Solving for the strain along [1-100] under uniaxial stress at which Mg4H2O5 (P-3m1) reaches a target minimum direct gap

We seek the strain along [1-100] under uniaxial stress at which Mg4H2O5 (P-3m1) has a minimum direct gap of 5.052 eV, within 0.005 eV. The calculations use r2SCAN+rVV10 in VASP 6.6.1. The crystal structures were relaxed beforehand with PBE+D3(BJ). The search is limited to the settings 0, +0.5, +1 and +1.5 %.

A run at 0 % comes first. It returns 5.083 eV. An extreme setting was tried first. The value there is too high. Only one direction is left open. Setting +1 % is run next. It yields 5.020 eV. A straight line through the last two runs reaches the target at about +0.49 %. The nearest available setting is +0.5 %. It gives 5.052 eV. That lies within the tolerance. The search took three runs.

All runs from the steps above are collected below in the order in which they were made.

| strain (%) | minimum direct gap (eV) |
|---|---|
| 0 | 5.083 |
| 1 | 5.020 |
| 0.5 | 5.052 |